Finding the right strain along [110] under uniaxial stress for a chosen minimum direct gap in MgZn3O4 (P-4m2)

We look for the strain along [110] under uniaxial stress that gives MgZn3O4 (P-4m2) a minimum direct gap of 3.62 eV, within 0.01 eV. Each run is a PBE0+D3(BJ) calculation in the unnamed plane-wave code. Before these calculations, the structures had been relaxed with PBEsol. Runs were possible at a fixed set of settings only. These were 0, +1.5, +3 and +4.5 %.

We start at 0 %. The result is 3.65 eV. A value that is too high at an end of the range leaves just one direction to go. So the search moves to +3 %. This run gives 3.60 eV. A linear estimate from the last two results points to about +1.8 %. We run the closest setting, +1.5 %, and get 3.62 eV. This is close enough to the target of 3.62 eV. The search stops after three runs.